Which of 11 crystals that contain tungsten has a Fermi velocity of 4.649 ×10⁵ m/s, give or take 0.200 ×10⁵ m/s? To answer this, we calculate the Fermi velocity of one candidate after another, using PBE+SOC in FLEUR MaX-R8.1. Before these calculations, all structures were relaxed with a different method, PBEsol.

The following table shows the known mean atomic mass of all candidates.

| candidate | structure | mean atomic mass (u) |
|---|---|---|
| WMo3 | P2/m | 117.9 |
| TiW2 | CdI2 type | 138.5 |
| Nb3W | P2/m | 115.6 |
| TaWC2 | P-3m1 | 97.2 |
| NbW2 | I4/mmm | 153.5 |
| WMoC2 | P-3m1 | 76.0 |
| TiAl2W | Pmmm | 71.4 |
| TaW3 | P4/mmm | 183.1 |
| Ru3W | Pmmm | 121.8 |
| Ti3W | P2/m | 81.9 |
| WGe2 | I4/mmm | 109.7 |

The choice of candidates is guided by earlier results for crystals that contain tungsten, in which a higher mean atomic mass mostly comes with a higher Fermi velocity. The first candidate is NbW2, and the calculation gives 7.893 ×10⁵ m/s. Too high. A crystal with a lower mean atomic mass should bring us closer, so we try TaWC2 with 97.2 u, which gives 4.294 ×10⁵ m/s. From the last two results, a linear estimate gives a mean atomic mass of roughly 102.8 u. Among the candidates left, WGe2 is nearest with 109.7 u. The result is 4.540 ×10⁵ m/s. That makes this crystal the one sought, and no further candidates need to be checked.